# Finding the thickness of a film with (11-20) faces that gives PtTe2 (CdI2 type) a chosen mean nearest-neighbour distance

For PtTe2 (CdI2 type), the question is which thickness of a film with (11-20) faces gives a mean nearest-neighbour distance of 2.587 Å within 0.002 Å. It is answered with MACE-MPA-0 calculations, run in MACE 0.3.16. Calculations can be run only at the settings 4.1, 6.1, 8.1 and 10.1 Å, so the answer has to be taken from among these values.

The result of the first run, at 8.1 Å, is 2.628 Å. The value is too high, but one run alone does not show the direction. A run at 4.1 Å follows and gives 2.588 Å. This is close enough to the target to fall within the tolerance, and the search finishes with two runs.